This section describes a search: at which biaxial strain in the (0001) plane does the density of Ga2In2GeTe5 (R3m) come to 6.822 g/cm³, within 0.004 g/cm³? The calculations were done with PBEsol, using VASP. Keep in mind that calculations can be run only at -1.5, -1, -0.5 and 0 %, so the answer has to be one of these settings.

A first run at 0 % yields 6.733 g/cm³.

The result so far is too low, and stretching a crystal usually lowers its density. On that basis the search continues with -1 %, which returns 6.791 g/cm³.

Drawing a straight line through the last two results, we expect the target at about -1.53 %. The nearest setting we can use is -1.5 %, and it gives 6.820 g/cm³.

This meets the target of 6.822 g/cm³ within the tolerance, so no further runs are needed.

The runs discussed above are listed in the table that follows, in the order they were performed.

```
strain (%)  density (g/cm³)
0                     6.733
-1                    6.791
-1.5                  6.820
```